We seek the share of Al replaced by Ga at which the lattice parameter a of AlBPN (P-6m2) equals 3.1592 Å to within 0.0020 Å. The calculations use PBE+D3(BJ) as implemented in Quantum ESPRESSO 7.5. Runs are limited to 0, 33.3, 66.7 and 100 %, and no intermediate settings are available.

The first run, at 66.7 %, gives 3.1860 Å. As the result is too high and the direction of change is not yet known, a second calculation follows at 0 %. It yields 3.1582 Å. This agrees with the target of 3.1592 Å within the tolerance, and the search ends after two runs.